Setting the mean nearest-neighbour distance of Ti3CN2 (P-3m1) by adjusting the biaxial strain in the (0001) plane

At which biaxial strain in the (0001) plane does the mean nearest-neighbour distance of Ti3CN2 (P-3m1) come to 2.1310 Å, within 0.0010 Å? This is determined here with PBE calculations carried out in Quantum ESPRESSO. The calculations are possible at the settings -0.8, 0, +0.8 and +1.6 % and at no others.

At 0 %, the first run gives a value of 2.1269 Å. So far the value is too low. Since stretching a crystal usually moves its atoms apart, the next setting should lie on the side that corrects this, and +1.6 % was chosen. It gave 2.1421 Å. A straight line through the last two results reaches the target at about +0.43 %. The nearest available setting is +0.8 %, which gives 2.1344 Å. The closest result is that of +0.8 %, with 2.1344 Å. It belongs to one of the two neighbouring settings 0 % and +0.8 %, whose results enclose the target of 2.1310 Å without either falling within the tolerance. A straight line between them reaches the target at about +0.44 %.